# Setting the Debye temperature of Na2O (antifluorite): a search over pressure

At which pressure does the Debye temperature of Na2O (antifluorite) reach 478 K, within 2 K? This is answered with PET-OMAD-S calculations in UPET. The available settings are limited to 0, 2.5, 5 and 7.5 GPa.

The search begins at 7.5 GPa, with a result of 520 K. Run one sat at the edge of the available settings and came out too high. With one side left to search, 2.5 GPa is next. Result: 498 K. From a straight line through the two latest results, the target is expected near -2.0 GPa. At 0 GPa, the nearest setting available, the result is 479 K. This meets the target of 478 K within tolerance, so no further runs are needed.